Finding the biaxial strain in the (001) plane that gives Cs4CdPb3Br12 (Im-3m) a desired volume per atom

Suppose we need the volume per atom of Cs4CdPb3Br12 (Im-3m) to be 40.4 Å³, within 0.1 Å³. Calculations with PET-OMat-S+D3(BJ) in UPET tell us which biaxial strain in the (001) plane achieves this. Calculations are available only at the following settings: -1.2, 0, +1.2 and +2.4 %.

The first run, at 0 %, gives 39.6 Å³. With the result too low, we can rely on a simple physical fact: stretching a crystal usually gives it more volume. The setting that this suggests next is +2.4 %, and it gives 41.2 Å³. Following a straight line through the previous two results leads to about +1.2 %, so the next run is at +1.2 %. It gives 40.4 Å³. This is within the tolerance, so the search ends here after three runs.